Calculations with B3LYP5 in the unnamed plane-wave code were run to find the volume per atom that brings the pressure of Pb (fcc) to 4.8 GPa, within 0.3 GPa. Calculations can only be run at 28.503, 29.716, 30.323, 31.535 and 32.142 Å³.

With the first setting, 32.142 Å³, the value is 0.9 GPa. So far the value is too low. Since a smaller volume means a higher pressure, the next setting lies on the side that corrects this, and 31.535 Å³ gives 1.8 GPa. From a linear estimate through the last two runs, the target lies at about 29.51 Å³. The closest setting, 29.716 Å³, gives 5.0 GPa. With this, the search is complete after three runs.

Below, the runs appear in the sequence in which they were carried out.

```
volume per atom (Å³)  pressure (GPa)
32.142                           0.9
31.535                           1.8
29.716                           5.0
```